## Finding the strain along a shortest lattice vector under uniaxial stress that gives ZrHfTeO3 (single layer) the wanted film height

At which strain along a shortest lattice vector under uniaxial stress does the film height of ZrHfTeO3 (single layer) reach 5.639 Å, within 0.005 Å? I answer this question with PET-MAD-S 1.6 calculations in UPET. I can only run the calculation at the following settings: -1, 0, +1 and +2 %.

My first run is at 0 %. The result is 5.601 Å.

That is too low, and a single run does not tell me which way to go, so I make a second run at -1 %. It gives 5.640 Å.

That meets the tolerance, and the search is complete.

An interpolation between the runs suggests that exactly 5.639 Å corresponds to about -0.97 %.